Target: a maximum zone-centre phonon frequency without LO shift of 1042.2 cm⁻¹, within 30.0 cm⁻¹. Candidates: 9 crystals that contain tungsten. Each is calculated in turn with PET-OMAD-S in UPET.

Candidates with their known mean atomic mass:

| candidate | structure | mean atomic mass (u) |
|---|---|---|
| HfWO5 | I4mm | 63 |
| WSb2Se6 | Aea2 | 100 |
| W3MoN4 | P-6m2 | 88 |
| TaWCN | Cm | 98 |
| TiAlW2 | P4/mmm | 111 |
| WMoS6 | P4mm | 59 |
| CrW3O12 | Cm | 50 |
| V2WMoSi8 | Cmm2 | 51 |
| NbW3Si7Ge | I4mm | 76 |

Earlier results for crystals that contain tungsten suggest that a higher mean atomic mass usually comes with a lower maximum zone-centre phonon frequency without LO shift. The search uses this.

First: V2WMoSi8. Result: 424.8 cm⁻¹. That is too low, so the next candidate has a lower mean atomic mass: CrW3O12, at 50 u. It gives 1022.5 cm⁻¹. That matches 1042.2 cm⁻¹ within the tolerance. The search stops after two runs.